Among 14 crystals of space group P-6m2, we look for a volume per atom of 27.367 Å³. A deviation of up to 0.800 Å³ is accepted. Candidates are calculated one by one with LDA, using CP2K 2026.2. For every candidate, we already know the mean atomic mass:

| candidate | mean atomic mass (u) |
|---|---|
| ZrCo6Si3Ge3 | 57 |
| Ni2AsP | 56 |
| ZrMoTe4 | 116 |
| Ca2PBr | 48 |
| AlIn5N6 | 57 |
| Mg2PBr | 40 |
| MgPbSe2 | 97 |
| SiSn | 73 |
| Sc3GaN4 | 33 |
| ScAlBi2O6 | 59 |
| CaZnGeSb2 | 84 |
| LaSbTe4 | 129 |
| Cd4Sb2Se | 110 |
| MoSeS | 69 |

Among crystals of space group P-6m2, earlier results link mean atomic mass and volume per atom: those with a higher mean atomic mass mostly have a larger volume per atom. This helps us pick.

The search begins with MgPbSe2, which gives 30.847 Å³. Since the result is too high, we choose a crystal with a lower mean atomic mass. This is CaZnGeSb2, at 84 u. Its result is 27.073 Å³. This is the crystal we wanted. It took two runs.